For ZrHf3Se3S5 (Cm), the biaxial strain in the (100) plane is varied until the strain normal to the plane is within 0.04 % of -0.18 %. The runs use PBE+D3(BJ) in the unnamed code. Results can be obtained for -1, -0.5, +0.5 and +1 %, and for no setting in between or beyond.

The first run, at -1 %, gives 0.36 %. So far the result is too high. It is known that a crystal that is stretched in a plane usually gets thinner across it. This points to -0.5 % as the next setting, and it gives 0.18 %. The linear estimate from the last two runs is about +0.50 %. The closest setting that can be run is +0.5 %, and it gives -0.20 %. This run is within the tolerance. No further settings are tried.